The question here is at which pressure the volume per atom of PtRu (WC type) reaches 14.043 Å³, within 0.020 Å³. We answer it with PBEsol calculations in Quantum ESPRESSO 7.5. The settings we can run are 0, 2, 4, 6 and 8 GPa, and those are the only ones available to us.

First we try 4 GPa. The result is 14.004 Å³.

The result is too low. It helps to recall that pressure lowers the volume per atom. Following that, we try 2 GPa, which gives 14.088 Å³. The settings 2 GPa and 4 GPa are next to each other, and the target of 14.043 Å³ falls between their results. Neither is close enough. The better of the two is 4 GPa, giving 14.004 Å³. If we join the two results with a straight line, it reaches the target at about 3.1 GPa.